### Dependence of the volume per atom of SrFe2PbO6 (P4/mmm) on the pressure

The aim is to find the pressure at which the volume per atom of SrFe2PbO6 (P4/mmm) reaches 10.56 Å³, within 0.02 Å³. Calculations with LDA in VASP are used to answer this. Calculations are available only at the settings 0, 2, 4 and 8 GPa.

The search begins at 0 GPa, where the result is 10.68 Å³.

The value so far is too high. Since pressure lowers the volume per atom, the next run used 4 GPa, which gave 10.45 Å³.

A straight line through the last two runs reaches the target at about 2.1 GPa. The nearest available setting is 2 GPa, which gives 10.56 Å³.

This meets the target of 10.56 Å³ within the tolerance, and the search concludes after three runs.